Density of Cd3Te2S (Cm) as a function of biaxial strain in the (001) plane

Here the density of Cd3Te2S (Cm) should come out at 5.517 g/cm³, within 0.010 g/cm³. The unknown is the biaxial strain in the (001) plane. We search for it with r2SCAN runs in VASP 6.6.1. Calculations can be run at -2.4, -1.2, 0, +1.2 and +2.4 %, and at no other setting.

A first calculation at 0 % gives 5.448 g/cm³. So far the value is too low. Since stretching a crystal usually lowers its density, the search moves to -1.2 %. The result is 5.518 g/cm³. This is within the tolerance, so the search ends.